Finding the share of Se replaced by Te that gives In4Se3S (single layer) a chosen lattice parameter b

We want the share of Se replaced by Te at which In4Se3S (single layer) has a lattice parameter b of 6.91 Å. A deviation of up to 0.02 Å is acceptable. The calculations use r2SCAN in VASP. Runs are available only at 0, 33.3, 66.7 and 100 %.

First run: at 66.7 %, the result is 7.14 Å. We are above the target. To learn the direction, a second run is needed. At 100 % it gives 7.30 Å. Fitting a straight line to the last two runs gives about 19 %. So the next run is at 33.3 %. It gives 7.02 Å. A straight line through the last two runs reaches the target at about 7 %. The nearest available setting is 0 %. It gives 6.92 Å. That result is close enough to the target of 6.91 Å. The search stops here.